### Tuning the volume per atom of CdS (zinc blende) by uniaxial strain along z

The question here is the uniaxial strain along z at which the volume per atom of CdS (zinc blende) comes to 25.48 Å³, within 0.05 Å³. It is answered by calculations with PBE in the unnamed plane-wave code. Calculations can be done at -3, -2, -1.5, -1, -0.5, 0, +0.5, +1, +1.5, +2, +2.5 and +3 % and at no other setting.

The search begins at 0 %, with a result of 26.02 Å³. It is known that stretching a crystal usually gives it more volume. With the current value too high, the search continues at -1 %, which yields 25.76 Å³. The last two runs, joined by a straight line, point to about -2.08 %. At -2 %, the nearest setting available, the result is 25.50 Å³. With this value the target of 25.48 Å³ is met, and no further run is needed.